We ask at which share of As replaced by P the band gap of Ga3SbAs2 (Imm2) reaches 1.27 eV, within 0.02 eV, and answer this with calculations using HSE06@PBE in GPAW. All calculations start from structures that PBEsol had already relaxed. We restrict the runs to 0, 25, 50, 75 and 100 %, and no intermediate settings are computed.

Starting at 100 %, we find 1.32 eV. With the first run at the edge of the range and its value too high, every remaining candidate lies on one side. The search turns to 50 % and obtains 1.10 eV. With the target enclosed by 50 % and 100 %, the search moves to 75 % in between and finds 1.27 eV. The value now falls within the tolerance, which ends the search after three runs.

The table below lists every run described above, in the order in which it was made.

```
share replaced (%),band gap (eV)
100,1.32
50,1.10
75,1.27
```